For Li2CuBi (Heusler), the pressure that gives a minimum optical phonon frequency of 67.3 cm⁻¹, within 3.0 cm⁻¹, is sought with PBEsol calculations in VASP. Only the settings 0, 4, 8, 12 and 16 GPa are available for runs.

At 8 GPa, the result is 83.9 cm⁻¹.

One run cannot tell which way lowers the value. A run at 16 GPa gives 113.8 cm⁻¹.

A straight line through the last two runs reaches the target at about 3.6 GPa. The nearest available setting, 4 GPa, gives 69.2 cm⁻¹.

The result lies within tolerance, and the search is complete after three runs.